**A search among crystals that contain aluminium for a given elastic constant C11**

We searched among 10 crystals that contain aluminium for one with an elastic constant C11 of 153 GPa, within 10 GPa, calculating the elastic constant C11 with PBE in the unnamed plane-wave code for one candidate at a time. The following table gives, for each candidate, the volume per atom known from earlier calculations.

| candidate | volume per atom (Å³) |
|---|---|
| Mg6Zn2AlN (P4/mmm) | 21.653 |
| AlIr (CsCl type) | 13.715 |
| Al3GaO6 (R3) | 9.071 |
| YAlP2 (P3m1) | 25.883 |
| LuYAl2O6 (P-3m1) | 11.807 |
| AlBAsN (P3m1) | 12.593 |
| Al4AsPS3 (P-6m2) | 19.696 |
| GaAlP2 (R3m) | 20.885 |
| Al2Pt (I4/mmm) | 15.349 |
| ScAl2InN4 (P3m1) | 12.922 |

Earlier results for crystals that contain aluminium link a larger volume per atom to a lower elastic constant C11 in most cases, and this tendency served as a guide in choosing among them.

1. The search started with Mg6Zn2AlN, whose elastic constant C11 comes out as 80 GPa.
2. As the value lies below the target, the search continued with Al4AsPS3, which has a smaller volume per atom of 19.696 Å³ and gives 151 GPa.

This crystal is therefore the one sought, and the search ended after two runs.